Adjusting the strain along [010] under uniaxial stress to reach a wanted uniaxial stress in Sn2OF5 (C2/m)

Exercise: find the strain along [010] under uniaxial stress for which the uniaxial stress of Sn2OF5 (C2/m) equals 2.1 GPa to within 0.4 GPa. We use r2SCAN, as implemented in VASP. Only the settings -2.4, -1.2, +1.2 and +2.4 % are available for the calculations.

The first run is at −2.4 %. It gives −3.9 GPa. Physics helps here: more stretching needs more tensile stress. The current value is too low. So we move to −1.2 %. Its result is −2.0 GPa. We draw a straight line through the last two results. It meets the target near +1.4 %. We run at +1.2 %, the closest setting, and get 1.9 GPa. The tolerance is met. The search took three runs.